The question addressed here is which of 9 crystals that contain germanium has a longitudinal speed of sound of 4.6 km/s, within 0.1 km/s. The longitudinal speed of sound is calculated with PET-OMAD-S in UPET, one candidate at a time.

The table below lists the candidates together with their mean atomic masses, which are already known.

| candidate | structure | mean atomic mass (u) |
|---|---|---|
| MgGeO3 | R-3 | 29.0 |
| NbSiGeC | P3m1 | 51.4 |
| MgGeN2 | I-42d | 31.2 |
| Pt4Si3Ge | Cmc2_1 | 117.2 |
| WGe2 | I4/mmm | 109.7 |
| HfPtGe | half-Heusler | 148.7 |
| Ge2SeS | R-3m | 64.1 |
| CaRh2Ge2 | I4/mmm | 78.2 |
| Ge4SnSe4S | C2/m | 75.7 |

Earlier results for crystals that contain germanium show that those with a higher mean atomic mass mostly have a lower longitudinal speed of sound. This guides the choice of candidates. The first crystal calculated is CaRh2Ge2, with the result 4.9 km/s. This is too high, so a crystal with a higher mean atomic mass is taken next: WGe2, whose mean atomic mass is 109.7 u. It gives 5.5 km/s. Contrary to expectation from the rule of thumb, the result for WGe2 moved away from the target. The mean atomic mass is thus only a partial guide, and the search goes on. As the value exceeds the target, the next candidate is chosen with a higher mean atomic mass. This is HfPtGe (148.7 u), which yields 4.2 km/s. As the value falls short of the target, the next candidate is chosen with a lower mean atomic mass. This is Pt4Si3Ge (117.2 u), which yields 4.5 km/s. The result matches the target of 4.6 km/s, so this is the crystal that was looked for.